Screening crystals that contain aluminium for a given effective electron mass

The aim is to find, among 12 crystals that contain aluminium, a crystal with an effective electron mass of 0.08 mₑ, to within 0.01 mₑ. Each candidate is calculated in turn with AM05 in SIESTA 5.4.2. All calculations start from structures relaxed with r2SCAN.

Earlier calculations give the minimum direct gap of each candidate:

| candidate | structure | minimum direct gap (eV) |
|---|---|---|
| AlGaIn3P5 | Imm2 | 1.24 |
| Al4GaAsP4 | R3m | 1.87 |
| Zn6Al3GaO12 | Cm | 1.70 |
| La2LuAlO6 | P-6m2 | 3.54 |
| ZnAl3GaCdO8 | R3m | 2.95 |
| Sr2NbAlO6 | P4/mmm | 1.03 |
| AlInO3 | Imma | 1.91 |
| AlInAg2Te4 | I-4 | 0.68 |
| AlGaB2N4 | R3m | 3.73 |
| AlGa4P5 | R3m | 1.83 |
| ScAlGaInAs4 | Pm | 0.70 |
| GaAlP2 | Pmc2_1 | 1.59 |

I rely on a trend from earlier results for crystals that contain aluminium: those whose minimum direct gap is larger mostly have an effective electron mass that is larger. I start with GaAlP2, which gives 0.31 mₑ. Above the target, so the next candidate should have a smaller minimum direct gap. AlInAg2Te4, at 0.68 eV, gives 0.08 mₑ. The result is close enough to 0.08 mₑ. I take this crystal as the answer.